## Searching crystals that contain cadmium for a target formation energy

Among 11 crystals that contain cadmium, I search for a formation energy of -0.57 eV/atom within 0.04 eV/atom, using SevenNet-l3i5 in SevenNet for one candidate after another. I list below the mean nearest-neighbour distance of each candidate, as known from earlier calculations.

| candidate | structure | mean nearest-neighbour distance (Å) |
|---|---|---|
| MgZn4CdO6 | Cm | 2.012 |
| CdSnSeS | R3m | 2.847 |
| Cd4TeSe3 | P3m1 | 2.708 |
| Zn2Cd2Te2SeS | Amm2 | 2.556 |
| Cd6Se5S | P2/m | 2.823 |
| Cd3CuSn2O8 | Pm | 2.135 |
| CdO | wurtzite | 2.229 |
| Cd2SnO4 | spinel | 2.102 |
| MnCdS2 | P-3m1 | 2.659 |
| MnCdTe2 | P-3m1 | 2.940 |
| ZnCdGe2O6 | R3 | 1.952 |

My choice was guided by earlier results for crystals that contain cadmium. In these, a larger mean nearest-neighbour distance mostly comes with a higher formation energy.

For CdSnSeS, the first candidate, I get -0.44 eV/atom. Since the value is above the target, I choose Cd4TeSe3, whose mean nearest-neighbour distance is smaller at 2.708 Å. Its result is -0.57 eV/atom. With this result, the search is complete. This is the crystal I was after.